Among 17 crystals that contain aluminium, a crystal is sought whose minimum direct gap equals 1.85 eV, within 0.10 eV. Each candidate is calculated in turn with r2SCAN+D3(BJ) in VASP. Known values of the mean atomic mass for all candidates appear in the table below.

| candidate | mean atomic mass (u) |
|---|---|
| Al2GaB3N6 (P-6m2) | 20 |
| LiAlO2 (R-3m) | 16 |
| AlAs (Pa-3) | 51 |
| Al2SeS (P-3m1) | 41 |
| Al4C3 (R-3m) | 21 |
| AlB7N8 (P-6m2) | 13 |
| AlB7N8 (Cm) | 13 |
| AlAuS2 (I-42d) | 72 |
| AlIn3N4 (R3m) | 53 |
| AlGeTe3 (P-31m) | 96 |
| AlB7P8 (Fmm2) | 22 |
| Al3Ga2As5 (I-4m2) | 60 |
| AlGa4As4N (I-4m2) | 62 |
| Mg2Al2Se5 (P-3m1) | 55 |
| AlSe (R3m) | 53 |
| AlIn2P3 (I-4m2) | 58 |
| Al2GaP3 (P3m1) | 36 |

Guided by earlier results for crystals that contain aluminium, in which a higher mean atomic mass mostly came with a smaller minimum direct gap, the search picks its candidates accordingly. For the first candidate, AlSe, the minimum direct gap comes out as 2.70 eV. Because the last result is too high, AlGa4As4N is chosen next for its higher mean atomic mass, 62 u. It yields 0.65 eV. A straight line through the last two results places the target at a mean atomic mass of about 57 u. Of the remaining candidates, AlIn2P3 comes closest (58 u), and it gives 1.87 eV. Since its value falls within the tolerance, this crystal is the one sought.